This search asks which of 15 crystals that contain zirconium has a maximum zone-centre phonon frequency without LO shift of 450.0 cm⁻¹ to within 20.0 cm⁻¹. Candidates are calculated one by one with PBEsol, using the unnamed code.

We already know the mean atomic mass of all candidates. It is listed here.

```json
[
  {"candidate": "Ba3ZrHf2O9 (P-3m1)", "mean atomic mass (u)": 66.95},
  {"candidate": "ZrTi5N6 (C2/m)", "mean atomic mass (u)": 34.55},
  {"candidate": "ZrTiO4 (I-4m2)", "mean atomic mass (u)": 33.85},
  {"candidate": "Zr3Sn (Fm-3m)", "mean atomic mass (u)": 98.10},
  {"candidate": "ZrSi5Ge6 (C2)", "mean atomic mass (u)": 55.62},
  {"candidate": "ZrTi2TaN4 (P4mm)", "mean atomic mass (u)": 52.99},
  {"candidate": "BaZr2PbO6 (Fm-3m)", "mean atomic mass (u)": 62.30},
  {"candidate": "Ca3ZrHf2O9 (P4/mmm)", "mean atomic mass (u)": 47.50},
  {"candidate": "Zr2Hf2O (P4/mmm)", "mean atomic mass (u)": 111.09},
  {"candidate": "Ca2ZrTiO6 (I4/m)", "mean atomic mass (u)": 31.52},
  {"candidate": "ZrHfN (Cmmm)", "mean atomic mass (u)": 94.57},
  {"candidate": "Zr2HfN3 (C2/m)", "mean atomic mass (u)": 67.16},
  {"candidate": "ZrWSi2 (P-6m2)", "mean atomic mass (u)": 82.81},
  {"candidate": "Ba2ZrPbO6 (P4/mmm)", "mean atomic mass (u)": 66.91},
  {"candidate": "ZrNb2WN4 (P3m1)", "mean atomic mass (u)": 64.61}
]
```

Earlier results for crystals that contain zirconium show that those with a higher mean atomic mass mostly have a lower maximum zone-centre phonon frequency without LO shift. This guides the choice of candidates.

For Ba3ZrHf2O9, the first candidate, the maximum zone-centre phonon frequency without LO shift is 788.8 cm⁻¹. This is too high, so we go to a crystal with a higher mean atomic mass: Zr2Hf2O, whose mean atomic mass is 111.09 u. It gives 465.9 cm⁻¹. So this is the crystal that matches the target of 450.0 cm⁻¹, and the search ends.